Our candidates are 15 crystals of space group Cmmm. The goal is a volume per atom of 17.9 Å³, within 0.7 Å³. Each calculation uses PET-OMat-S in UPET and covers one crystal. For each candidate we already know the mean atomic mass. The table lists it.

| candidate | mean atomic mass (u) |
|---|---|
| NbCrS4 | 45.5 |
| VW3 | 150.6 |
| Pb4TeSeS2 | 137.4 |
| Al6CoIr5 | 98.5 |
| Ga2AgAs2 | 79.4 |
| Ti8CN7 | 30.8 |
| VBrN | 48.3 |
| Al8CoNiRh2Ru4 | 59.0 |
| NbBiSe4 | 103.0 |
| TiCrO4 | 27.3 |
| NbMn | 73.9 |
| ZrSnS4 | 56.4 |
| HfVSi2 | 71.4 |
| Mn2Hg2N | 105.0 |
| TiVSi2 | 38.7 |

Earlier results for crystals of space group Cmmm link the two properties: a higher mean atomic mass mostly comes with a larger volume per atom. This holds for crystals of space group Cmmm, and we use it to guide the choice. First up is TiCrO4, with a volume per atom of 10.4 Å³. The result is too low. We move to a higher mean atomic mass and take NbMn (73.9 u). It gives 14.7 Å³. A linear estimate through the last two points gives a mean atomic mass of about 108.6 u. Among the remaining crystals, Mn2Hg2N is nearest (105.0 u). We get 18.3 Å³. The search is over after three runs: this crystal is the one we were looking for.